This memo reports a search for the biaxial strain in the (001) plane at which Mg2Sn (antifluorite) has a mean nearest-neighbour distance of 2.932 Å, to within 0.004 Å. All runs use PBEsol in the unnamed plane-wave code. Runs are available only at -1.5, 0, +1.5 and +3 %.

At 0 %, the starting point, the result is 2.921 Å. So far the value is too low, and stretching a crystal usually moves its atoms apart. On that basis +1.5 % is next. Outcome: 2.940 Å. Since the results for 0 % and +1.5 % enclose the target of 2.932 Å and both lie outside the tolerance, no available setting works. Of the two, +1.5 % is closer, giving 2.940 Å. A straight line between them meets the target near +0.9 %.